Selection from crystals of space group P4/mmm that contain nitrogen by longitudinal speed of sound

Calculations with PET-MAD-S 1.6 in UPET 0.3.1 are performed on one candidate at a time to find which of 11 crystals of space group P4/mmm that contain nitrogen has a longitudinal speed of sound of 5.6 km/s, within 0.1 km/s. The table below lists the known mean atomic mass of each candidate.

```
candidate  mean atomic mass (u)
RbWN2F                       63
ScInN2                       47
Y2Sc5AlN8                    34
HfNbCN                       74
YSc2N3                       37
TiTaCN                       64
CsWN2F                       73
HfNbN2                       75
ZrVCN                        42
Ti3NbN4                      37
HfTiCN                       63
```

Earlier results indicate that, within crystals of space group P4/mmm that contain nitrogen, the longitudinal speed of sound mostly falls as the mean atomic mass rises: those with a higher mean atomic mass have a lower longitudinal speed of sound. The search was directed on this basis.

The search is begun with TiTaCN, giving 7.0 km/s.

The value is too high, and HfNbN2, having a higher mean atomic mass of 75 u, is therefore examined. It gives 5.7 km/s.

This crystal is therefore the one that was sought, and the search was concluded after two runs.